# Share of Si replaced by Sn required for a given Debye temperature in SiGe (zinc blende)

Calculations with GFN1-xTB in tblite locate the share of Si replaced by Sn that brings the Debye temperature of SiGe (zinc blende) to 275 K, within 7 K. The runs are restricted to 0, 25, 50 and 75 %.

The first run, at 25 %, gives 317 K. This is too high, and the direction is not yet known, so a second run is made at 50 %, giving 271 K. The result matches the target of 275 K within the tolerance, so the search ends after two runs. The exact target of 275 K corresponds, by interpolation, to about 47.8 %.